# Finding a crystal with a chosen minimum direct gap among crystals that contain aluminium

The minimum direct gap of 12 crystals that contain aluminium is to be calculated with PBE+D3 in Quantum ESPRESSO 7.5, one candidate at a time, until one meets 5.1 eV within 0.2 eV.

The mean atomic mass is already known for every candidate and is listed in the table below.

| candidate | structure | mean atomic mass (u) |
|---|---|---|
| AlInP2 | R3m | 51 |
| InAlN2 | P3m1 | 42 |
| GaAlSb2 | P-4m2 | 85 |
| Al4Te2SeS | P3m1 | 59 |
| Al2GaN3 | P3m1 | 28 |
| AlP | wurtzite | 29 |
| LaAl2BiO6 | I-42m | 50 |
| AlB3As4 | Pmm2 | 45 |
| Al2SbAs | P3m1 | 63 |
| AlInP2 | P3m1 | 51 |
| AlN | NiAs type | 20 |
| Al2O3 | R-3c | 20 |

Previous results for crystals that contain aluminium suggest that their minimum direct gap mostly falls as the mean atomic mass rises, being smaller where the mean atomic mass is higher. This relation guided which candidates were tried.

Starting with LaAl2BiO6, the calculated minimum direct gap is 2.6 eV. With the result too low, the search moves to AlN, whose mean atomic mass of 20 u is lower, and obtains 5.0 eV. The search thus ends with this crystal as the one that was sought.